### Screening crystals of space group P2/m for a target formation energy

Using GPAW with PBE+D3(BJ), 8 crystals of space group P2/m are screened one at a time for a formation energy of -0.57 eV/atom, within 0.03 eV/atom. For guidance, the table gives the already known mean atomic mass of every candidate.

```
candidate   mean atomic mass (u)
VPt3S8                      74.4
VPt3Te8                    138.1
VSnSe2S2                    65.3
ZrHfNb2S8                   59.3
ZrHfTaVTe8                 126.9
WMoS4                       68.0
VPt3Se8                    105.7
HfTaSe2S2                   96.9
```

As earlier results for crystals of space group P2/m show, a higher mean atomic mass usually means a higher formation energy. Candidates are chosen with this in mind.

First up is VPt3Se8, at -0.40 eV/atom. Next, VPt3S8, picked for its lower mean atomic mass of 74.4 u because the last value was too high. It returns -0.53 eV/atom. On a linear estimate, the target corresponds to a mean atomic mass of about 64.8 u. Running VSnSe2S2, the closest remaining candidate at 65.3 u, gives -0.55 eV/atom. Since this crystal fits, the search stops after three runs.